Screening crystals of space group I4/mmm for a target Fermi velocity

The aim of this numerical experiment is to find, among 10 crystals of space group I4/mmm, one whose Fermi velocity is 11.459 ×10⁵ m/s within 0.300 ×10⁵ m/s. The Fermi velocity is calculated with PBE in VASP, one candidate at a time. Earlier calculations provide the volume per atom for every candidate, and these values are collected in the table below.

```
candidate,volume per atom (Å³)
PdIr2,14.79
Mn3Sn,14.35
Pd2Si,15.68
MgIn3,25.45
AlAu2,16.81
FePt2,14.54
YAg2,21.69
Hf2Pd,19.51
PtBi2,25.72
AlGa3,18.17
```

Among crystals of space group I4/mmm, a larger volume per atom has in earlier results mostly gone together with a higher Fermi velocity. The search uses this to decide which candidate to try.

The search starts with AlGa3, whose Fermi velocity is calculated to be 14.160 ×10⁵ m/s.

Since the result lies above the target, we turn to a crystal with a smaller volume per atom, namely Pd2Si at 15.68 Å³. It gives 7.076 ×10⁵ m/s.

By a straight line through the last two results, the target lies near a volume per atom of 17.22 Å³. AlAu2 comes closest among the rest (16.81 Å³) and gives 11.634 ×10⁵ m/s.

This lies within the tolerance around the target of 11.459 ×10⁵ m/s, so this crystal is the one sought, found after three runs.